We need the biaxial strain in the (100) plane that brings the in-plane stress of YVO4 (I4_1/amd) to 6.258 GPa, within 0.700 GPa. Runs are made with HSE06 in VASP. The calculations cover -2, -1, +1 and +2 %. No other settings are available.

The first run is at -2 %. It gives -7.461 GPa. It is known that more stretching needs more tensile stress. The value is too low, so +1 % is the next setting. It gives 3.148 GPa. The last two points, joined by a straight line, hit the target near +1.9 %. Next run: +2 %. Result: 5.905 GPa. The target was 6.258 GPa. This result is within the tolerance, so the search stops.

All runs are listed below in the order they were made.

```
strain (%)  in-plane stress (GPa)
-2                         -7.461
1                           3.148
2                           5.905
```